Our goal is a band gap of 5.5 eV, within 0.2 eV, among 17 crystals that contain lanthanum. We compute the band gap of one candidate after another with PBE0 in VASP. All structures here are relaxed beforehand with r2SCAN. We already know the mean atomic mass of every candidate, as the table shows.

| candidate | mean atomic mass (u) |
|---|---|
| LaFeBi2O6 (R3) | 70.9 |
| La4LuSc3O12 (P-1) | 52.9 |
| La2YAl3O9 (P-3m1) | 39.4 |
| La2Al3BiO9 (P-3m1) | 47.4 |
| LaAg2BiSe2O2 (P4mm) | 94.2 |
| LaTaO4 (P2/c) | 64.0 |
| LaAg2SbSe2O2 (P4mm) | 83.3 |
| LaInAg2Se2O2 (P4mm) | 82.4 |
| La2Sn2O7 (Fd-3m) | 57.0 |
| LiLaHfTiO6 (F-43m) | 46.8 |
| La4NiO8 (Cmmm) | 57.1 |
| NaLaHfTiO6 (F-43m) | 48.4 |
| LaYSc2O6 (P-3m1) | 41.4 |
| La4PtO8 (Cmmm) | 67.6 |
| La4PdO8 (Cmmm) | 60.8 |
| LaSc6InN8 (C2/m) | 39.7 |
| KLaHfTiO6 (F-43m) | 50.0 |

Among crystals that contain lanthanum, a higher mean atomic mass mostly goes with a smaller band gap, according to earlier results. This guides our next pick. The first candidate is NaLaHfTiO6. It gives 4.7 eV. The value is too low. Next comes LaYSc2O6, whose mean atomic mass of 41.4 u is lower, and it gives 5.7 eV. The result lies within the tolerance of the target, which makes this the crystal we seek.